The biaxial strain in the (001) plane at which the band gap of GeO2 (rutile) reaches 1.71 eV, within 0.02 eV, is sought here by calculations with PBE in FLEUR. The calculations were carried out on structures that had already been relaxed with PBEsol. The settings considered here are restricted to -2, -1, 0, +1 and +2 %.

A first calculation at 0 % gives 1.61 eV.

The result falls short of the target. A second run, at -1 %, is needed to establish the direction, and it gives 1.71 eV.

This lies within the tolerance, and the search was concluded after two runs.